### Target lattice parameter a for CdO (zinc blende): search over share of Cd replaced by Zn

At which share of Cd replaced by Zn does the lattice parameter a of CdO (zinc blende) come to 5.00 Å, within 0.03 Å? Calculations with PBE in Quantum ESPRESSO are used to answer this. Runs can be performed at 0, 25, 50, 75 and 100 %, and at no other setting.

At 50 %, the first run yields 4.88 Å. The result falls short of the target. To establish the direction, a second run is made at 0 %. It gives 5.15 Å. The linear estimate from the last two runs is about 28 %. The run is made at 25 %, the nearest available setting, and gives 5.01 Å. The deviation from the target is within the tolerance. The search therefore ends.